Calculations with VASP at the PBEsol level are used to find the share of In replaced by Ga at which In5Sb3P2 (Imm2) has a volume per atom of 26.1 Å³ ± 0.3 Å³. No runs are provided outside the set 0, 20, 60, 80 and 100 %.

The first run, at 0 %, gives 30.6 Å³. 20 % is run second. The first run used an extreme setting and gave too high a value, which leaves only settings on one side. The value for 20 % is 29.4 Å³. A straight line through the last two runs reaches the target at about 75 %. The nearest available setting is 80 %, which gives 26.0 Å³. That lies within the tolerance, so no further runs are made.